## Picking a crystal by its minimum direct gap: a look at crystals that contain aluminium

Out of 15 crystals that contain aluminium, which one comes to a minimum direct gap of 4.4 eV, within 0.2 eV? We check the candidates one after another with LDA in GPAW 26.7.0. The crystal structures were relaxed beforehand with PBEsol, a different method from the one used for these values.

Each candidate's mean atomic mass is known in advance, as the table shows:

| candidate | mean atomic mass (u) |
|---|---|
| AlGa2BAs4 (Pm) | 59.6 |
| AlGa2BP4 (Pm) | 37.6 |
| AlSbN2 (Cm) | 44.2 |
| AlGaIn2N4 (P3m1) | 47.8 |
| AlGaB2N4 (Amm2) | 21.8 |
| YAl2GaO6 (Cm) | 30.9 |
| AlB2SbP2 (P3m1) | 38.7 |
| LaLuAl2O6 (Imm2) | 46.4 |
| AlGaSbP (Pmm2) | 62.4 |
| AlB2SbP2 (I-4m2) | 38.7 |
| CaLiAlF6 (P312) | 20.9 |
| MgAl2O4 (R3m) | 20.3 |
| TaAlO4 (P2/c) | 45.3 |
| AlGa2SbP2 (I-4m2) | 58.4 |
| Al2Se3 (R-3c) | 58.2 |

Past results for crystals that contain aluminium point the way, since a higher mean atomic mass in these crystals has mostly come with a smaller minimum direct gap.

1. AlB2SbP2 (I-4m2) goes first, and its minimum direct gap comes out at 0.1 eV.
2. That falls short of the target, which points to a lower mean atomic mass. The choice is MgAl2O4, with a mean atomic mass of 20.3 u, and it comes out at 4.5 eV.

That settles it: this crystal is the one we were after.